Using PBE in VASP, we calculate the effective electron mass of 10 crystals of space group P3m1 one at a time until we find one that reaches 0.43 mₑ within 0.02 mₑ.

From earlier calculations we already know the band gap of each candidate, as listed in the following table.

| candidate | band gap (eV) |
|---|---|
| Zn3Be2Hg3S8 | 0.34 |
| MnCd2SeS2 | 0.36 |
| MgZn3Te4 | 1.18 |
| MgGeO2 | 1.45 |
| LiCuCl2 | 1.44 |
| LuBiO3 | 1.98 |
| Mg4HfGeO8 | 3.38 |
| CsLiS2 | 1.04 |
| Cd3PbSeS3 | 1.05 |
| ScAlIn2N4 | 0.91 |

Our choice is guided by earlier results for crystals of space group P3m1, in which a larger band gap mostly went along with a larger effective electron mass.

Beginning with MnCd2SeS2, we find an effective electron mass of 0.08 mₑ. Since the value is too low, the search turns to a larger band gap, choosing LuBiO3 (1.98 eV). It gives 0.39 mₑ. To raise the result, a candidate with a larger band gap is selected: Mg4HfGeO8 (3.38 eV), giving 0.42 mₑ. The calculation for Mg4HfGeO8 gives 0.42 mₑ, which meets the target, so the search ends after three runs.